# Which of the crystals of four elements has the wanted minimum direct gap

The task is to find, among 12 crystals of four elements, one with a minimum direct gap of 0.409 eV, within 0.030 eV. Candidates are calculated one by one with WC in FLEUR. Before these calculations, the structures had been relaxed with rev-vdW-DF2.

Each candidate's mean atomic mass is already available. The table shows it:

```
candidate          mean atomic mass (u)
SnBiSbTe4 (R3m)                   137.1
Mo2TeSe2S (P3m1)                   84.9
GeBiSb3Te7 (P3m1)                 128.3
YGeSb3Te7 (P3m1)                  118.3
ScGeBiTe4 (R3m)                   119.6
MgGe2SnS5 (P3m1)                   49.8
AlGe2SbSe5 (P3m1)                  76.5
WMoTe2S2 (P3m1)                    99.9
GeSb2Te3Se (R3m)                  111.1
ScGeSb3Te7 (P3m1)                 114.7
InGe2BiS5 (P3m1)                   69.9
GeBi2Te3Se (R3m)                  136.1
```

We rely on a trend seen in crystals of four elements. There, the minimum direct gap is mostly smaller when the mean atomic mass is higher. The trend applies only to crystals of four elements.

The first candidate is AlGe2SbSe5. Its minimum direct gap comes out at 0.532 eV. Since the result is too high, the next choice is Mo2TeSe2S, with a higher mean atomic mass of 84.9 u. The calculation gives 0.759 eV. With Mo2TeSe2S, the value went the wrong way. The mean atomic mass alone does not decide the outcome. We go on. Since the result is too high, the next choice is ScGeSb3Te7, with a higher mean atomic mass of 114.7 u. The calculation gives 0.427 eV. After three runs, ScGeSb3Te7 reaches 0.427 eV, which meets the target of 0.409 eV.